# Finding the biaxial strain in the (001) plane at which FeGeO3 (C2/c) reaches a target density

Calculations with PBE in the unnamed plane-wave code are used to determine the biaxial strain in the (001) plane at which the density of FeGeO3 (C2/c) equals 4.70 g/cm³, within a tolerance of 0.02 g/cm³. Only the settings -1.5, 0, +1.5 and +3 % can be used in the calculations.

We begin at 0 % and obtain 4.80 g/cm³.

Because the current value is too high and stretching a crystal usually lowers its density, the setting is moved accordingly. The run at +1.5 % gives 4.69 g/cm³.

Since this is within the tolerance, the search is complete.